Finding a crystal with a target formation energy among crystals that contain nitrogen

Among 10 crystals that contain nitrogen, we search for one with a formation energy of -1.11 eV/atom, within 0.05 eV/atom, calculating each candidate in turn with PET-OMat-S in UPET.

From earlier calculations, the mean nearest-neighbour distance of each candidate is known. The values are as follows.

| candidate | structure | mean nearest-neighbour distance (Å) |
|---|---|---|
| YScGaN3 | Cmmm | 2.17 |
| YAlB2N4 | P3m1 | 1.72 |
| Sc3Al2N5 | R-3m | 2.15 |
| TiNbMoN3 | Imm2 | 2.12 |
| Ga3In4N7 | R3m | 2.05 |
| Al3Ga3As2PN3 | P31m | 2.07 |
| Zr3WN4 | Pm-3m | 2.26 |
| Sc3Ga5N8 | P3m1 | 2.00 |
| YScC3N6 | Cm | 1.42 |
| GaIn3N4 | Amm2 | 2.08 |

Earlier results for crystals that contain nitrogen show that those with a larger mean nearest-neighbour distance mostly have a lower formation energy. This trend guides the choice of candidates.

1. For GaIn3N4, the first candidate, the calculation returns -0.06 eV/atom.
2. To bring the value down, we try Zr3WN4, with a mean nearest-neighbour distance of 2.26 Å, which is larger. It returns -1.30 eV/atom.
3. The last two results, joined by a straight line, suggest a mean nearest-neighbour distance of about 2.23 Å. Among those left, YScGaN3 (2.17 Å) fits best. Its result is -1.13 eV/atom.

The result meets the target of -1.11 eV/atom, so this crystal is the answer.